Tuning the uniaxial stress of TaNbBi2O8 (Pm) by strain along [100] under uniaxial stress

This memo reports a search for the strain along [100] under uniaxial stress at which TaNbBi2O8 (Pm) has a uniaxial stress of -1.0 GPa, to within 0.2 GPa. All runs use PET-OMAD-S in UPET. Only the following settings can be checked: -3, -1.5, +1.5 and +3 %.

Run 1 was made at -3 % and gave -2.1 GPa. At this stage the value is too low. Given that more stretching needs more tensile stress, -1.5 % is the setting to try. It returns -1.0 GPa. This lies within tolerance of the target of -1.0 GPa, and the search ends after two runs.